**Which biaxial strain in the (001) plane gives the wanted band gap for HfTiPb2O6 (Fm-3m)**

I looked for the biaxial strain in the (001) plane at which HfTiPb2O6 (Fm-3m) has a band gap of 2.36 eV, within 0.01 eV. The runs used PBE in FLEUR. The structures were relaxed with PBEsol before these calculations. We can only run it at 0, +0.75, +1.5 and +2.25 %.

The first run, at +1.5 %, gave 2.34 eV. That was below the target, and one run can't show the direction. A second run at +2.25 % gave 2.29 eV. Wrong direction. I went to the other side, to +0.75 %, and got 2.39 eV. +0.75 % and +1.5 % are neighbours among the settings. The target of 2.36 eV lies between their results, but neither is within the tolerance. The closest is +1.5 %, with 2.34 eV. A straight line between the two reaches the target at about +1.20 %.

For reference, this is the full list of runs in the order they were done.

| strain (%) | band gap (eV) |
|---|---|
| 1.5 | 2.34 |
| 2.25 | 2.29 |
| 0.75 | 2.39 |